# Search over strain along [001] under uniaxial stress for a wanted transverse strain of SiC (zinc blende)

The question was at which strain along [001] under uniaxial stress the transverse strain of SiC (zinc blende) reaches -0.6 %, within 0.1 %. It was answered by calculations with PBEsol in VASP. The answer has to be looked for among -2.4, -1.2, +1.2 and +2.4 %, since runs are possible at these settings only.

First, a run at -2.4 % was made, giving 0.7 %.

Because the result so far was too high and a crystal that is stretched in one direction usually shrinks across it, +1.2 % was chosen next. It gave -0.3 %.

A straight line through the last two runs reaches the target at about +2.3 %. The nearest available setting, +2.4 %, was run next and gave -0.6 %.

This lies within the tolerance, and the search was stopped after three runs.